We looked for the thickness of a film with (110) faces at which NbNO (I4_1md) has a minimum direct gap of 1.91 eV, to within 0.01 eV, using PBE in GPAW 26.7.0. Only the settings 5.6, 7, 8.4 and 9.7 Å were available for the runs.

We started at 7 Å, which gave 1.88 eV. Because the value was too low and one run gave no direction, we made a second run at 8.4 Å. It came out at 1.74 eV.

The last step went the wrong way, so the next run was at 5.6 Å, on the other side. It gave 1.91 eV. With that, the target was met and the search was closed.